# Finding the pressure that gives AlB3N4 (Imm2) the wanted lattice parameter b

We look for the pressure at which AlB3N4 (Imm2) has a lattice parameter b of 12.3653 Å, within 0.0600 Å, and run r2SCAN+D3(BJ) calculations in VASP 6.6.1 to find it. Only 0, 1.5, 3, 4.5 and 6 GPa are available as settings for the runs.

Starting at 0 GPa, we obtain 12.8085 Å. The current value is too high. Physics tells us that pressure usually shortens the lattice parameters. On that basis we pick 3 GPa next and get 12.0093 Å. The linear estimate from the last two runs points to about 1.7 GPa, so we run the nearest setting, 1.5 GPa, and get 12.3465 Å. The result falls within the tolerance, and we stop after three runs.

The following table collects the runs described above in the order in which they were carried out.

```
pressure (GPa)	b (Å)
0	12.8085
3	12.0093
1.5	12.3465
```